In this part we want to find the biaxial strain in the (001) plane at which the volume per atom of Co2Cu4PdPt (P4mm) reaches 12.67 Å³, within 0.01 Å³. To answer this we ran calculations with PBE in VASP. Our choice was restricted to the settings we could actually run, which were -0.75, 0, +0.75 and +1.5 %.

The first run, at +0.75 %, gives 12.76 Å³.

So far the value is too high. We know that stretching a crystal usually gives it more volume, so the next step was 0 %, which gave 12.72 Å³.

A linear estimate based on the last two runs gives about −0.94 %. We ran −0.75 %, as close to that as possible, and obtained 12.67 Å³.

This is close enough to 12.67 Å³, and we are done after three runs.